The question is which strain along [001] under uniaxial stress gives Al3InN4 (I4/mmm) a band gap of 2.238 eV, with a tolerance of 0.020 eV. Runs with PBEsol in VASP settle it. Our calculations admit no settings other than -1.2, 0, +1.2 and +2.4 %.

The search opens with a run at +2.4 %. It yields 1.941 eV. With the first run at the outermost setting and its value too low, all remaining settings lie on a single side. The calculation therefore continues with +1.2 %, which yields 2.094 eV.

Drawing a straight line through the last two results, we expect the target at about +0.1 %. The nearest setting we can use is 0 %, which yields 2.235 eV. The value falls within the tolerance, which concludes the search.